At which share of Si replaced by Ti does the density of HfSiC2 (P3m1) come to 7.35 g/cm³, within a tolerance of 0.02 g/cm³? This is established through calculations with PET-OMAD-S using UPET. The set of permitted settings comprises 0, 33.3, 66.7 and 100 % and nothing beyond these.

The first run, at 33.3 %, gives 7.57 g/cm³. This value is too high, and a single run does not indicate in which direction to proceed. A second run is therefore made at 66.7 %, giving 7.73 g/cm³. The previous step moved away from the target, so the search turns to 0 %, on the opposite side. This yields 7.35 g/cm³. The target is thereby reached within the tolerance, and the search closes after three runs.